The minimum direct gap of single layers: looking for a match

Here we ask which of 11 single layers comes within 0.1 eV of a minimum direct gap of 1.8 eV. Calculations with optB86b-vdW in VASP are run for one candidate after another.

Here are the values of mean nearest-neighbour distance for the candidates, known from earlier calculations.

\begin{tabular}{lr}
\hline
candidate & mean nearest-neighbour distance (Å) \\
\hline
SnSeS & 2.6454 \\
GeBi2Te4 & 3.0387 \\
SnTe & 2.9178 \\
BP & 1.8537 \\
BN & 1.4497 \\
InSbTeSe2 & 2.8304 \\
SnS & 2.5808 \\
WMoS4 & 2.4087 \\
SiSeS & 2.3845 \\
SnSe & 2.7238 \\
Sc2Te2Se & 2.8274 \\
\hline
\end{tabular}

Among single layers, a larger mean nearest-neighbour distance usually goes with a smaller minimum direct gap, according to earlier results. This helps us decide which candidate to try next. We begin with Sc2Te2Se, which gives 0.9 eV. Too low. The next candidate should have a smaller mean nearest-neighbour distance, so we pick WMoS4, with 2.4087 Å, and get 1.8 eV. That makes this crystal the one we wanted, and the search is done.